# Searching crystals of space group C2 for a target band gap

The aim is to find, among 12 crystals of space group C2, one with a band gap of 3.55 eV (tolerance 0.20 eV). Candidates are calculated one by one using SCAN in GPAW. Structures were taken as relaxed with PBEsol prior to the calculations reported here.

The mean atomic mass of each candidate is already known and is listed below.

```
candidate    mean atomic mass (u)
Sc2Cu2SeS3                   49.0
SnC3O8                       23.6
CdPb2Te3                    151.6
Al2GaIn2Sb5                  96.2
Sn2Se3S                      84.4
Si2Se3S                      54.2
Li4ZrTiO6                    21.9
YInSi2O7                     33.8
TiMoSi3Ge                    50.1
Ge2Se3S                      69.0
Si3SnO8                      27.6
GeSnTe2                     111.6
```

The choice was guided by earlier results for crystals of space group C2: where the mean atomic mass is higher, the band gap is mostly smaller.

TiMoSi3Ge is calculated first and gives 0.00 eV.

To bring the value up, a candidate with a lower mean atomic mass is needed. SnC3O8, whose mean atomic mass is 23.6 u, gives 3.55 eV.

The search ends with this crystal, whose result is within the tolerance.